The aim is to find, among 11 crystals of space group P3m1 that contain sulfur, a crystal whose lattice parameter a is 3.905 Å to within 0.020 Å. Candidates are calculated one after another using PBEsol+D3 in GPAW 26.7.0.

Each candidate is listed below together with its known mean atomic mass.

```
candidate  mean atomic mass (u)
In4Se3S                      91
MgZn2S3                      42
GaIn5Se5S                    89
Ga4SeS3                      57
CdZnS2                       60
GeSeS                        61
Hg2TeS                      140
Al4Se3S                      47
Ga4Se3S                      68
SnSeS                        77
Zn2TeS                       73
```

For crystals of space group P3m1 that contain sulfur, previous results indicate that the lattice parameter a is mostly larger where the mean atomic mass is higher. The choice of candidates is guided accordingly. For the first candidate, In4Se3S, the lattice parameter a comes out as 3.936 Å. The value lies above the target. Moving to a lower mean atomic mass, the next choice is GaIn5Se5S (mean atomic mass: 89 u), with the result 3.915 Å. This candidate satisfies the target within the tolerance, which completes the search after two runs.